Biaxial strain in the (0001) plane needed for a target in-plane stress of Ta2Mo4CN5 (P3m1)

Which biaxial strain in the (0001) plane brings the in-plane stress of Ta2Mo4CN5 (P3m1) to 5.1 GPa, within 1.0 GPa? Calculations with MACE-MPA-0, done in MACE, settle this. The choice of setting is limited to -2, -1, +1 and +2 %.

The search starts at +2 %. The result is 10.6 GPa.

The value is too high. We know that more stretching needs more tensile stress. So we move to +1 %. The result is 5.7 GPa.

This is close enough. The search stops.